The task: among 9 crystals of space group P3m1, find one whose basal-plane Drude plasma energy is 6.62 eV, within 0.10 eV. We run PBEsol in the unnamed code for one crystal at a time. First, the volume per atom of every candidate. Earlier calculations give these values:

```json
[
  {"candidate": "TaMoAsC", "volume per atom (Å³)": 13.33},
  {"candidate": "HfMoPC", "volume per atom (Å³)": 13.42},
  {"candidate": "TaVGe", "volume per atom (Å³)": 16.04},
  {"candidate": "TaVSi", "volume per atom (Å³)": 15.44},
  {"candidate": "CuAuPd2Sn", "volume per atom (Å³)": 17.49},
  {"candidate": "TiNbCN", "volume per atom (Å³)": 10.51},
  {"candidate": "NbAlCN", "volume per atom (Å³)": 12.41},
  {"candidate": "InCu2Au", "volume per atom (Å³)": 15.71},
  {"candidate": "TaVC", "volume per atom (Å³)": 12.17}
]
```

We can lean on earlier results for crystals of space group P3m1. In those, crystals with a larger volume per atom mostly had a higher basal-plane Drude plasma energy. The choice follows this trend.

We begin with TaVGe and get 3.62 eV. This is too low, so we go to a crystal with a larger volume per atom. That is CuAuPd2Sn, with 17.49 Å³. Its result is 6.56 eV. This is the crystal we were looking for.